Among 12 crystals of two elements, we look for one with a band gap of 2.992 eV within 0.100 eV, calculating the band gap with HSE06@PBE in GPAW 26.7.0 for one candidate at a time. For the structures, we rely on a prior relaxation with r2SCAN+rVV10.

The table below lists the known mean atomic mass of every candidate.

| candidate | structure | mean atomic mass (u) |
|---|---|---|
| BN | P-6m2 | 12.4 |
| PbO | P4/nmm | 111.6 |
| AlN | P-6m2 | 20.5 |
| InCl | Cmcm | 75.1 |
| TlF | Pbcm | 111.7 |
| PbS | rock salt | 119.6 |
| GeO | Cmce | 44.3 |
| GaN | P-6m2 | 41.9 |
| B2S3 | R-3c | 23.6 |
| SnCl2 | Pnma | 63.2 |
| WSe2 | P6_3/mmc | 113.9 |
| GeO | P4/nmm | 44.3 |

Earlier results establish a rule that holds for crystals of two elements: as the mean atomic mass rises, the band gap mostly falls. This rule steers the search. For the first candidate, PbS, the calculation yields 0.769 eV. This is too low, so we turn to a crystal with a lower mean atomic mass: GeO (Cmce), with 44.3 u, which gives 2.677 eV. A straight line through the last two results puts the target at a mean atomic mass of about 31.9 u. Of the remaining candidates, B2S3 comes closest, with 23.6 u, and gives 2.172 eV. The result for B2S3 goes against the rule of thumb and away from the target, showing that the mean atomic mass does not settle the question alone. To bring the result up, we take a crystal with a lower mean atomic mass, namely BN at 12.4 u. Its result is 5.645 eV. From a linear estimate through the last two results, the target lies at a mean atomic mass of about 21.0 u. The closest remaining crystal, AlN (20.5 u), gives 3.037 eV. The result matches the target within the tolerance, which identifies this crystal as the one sought.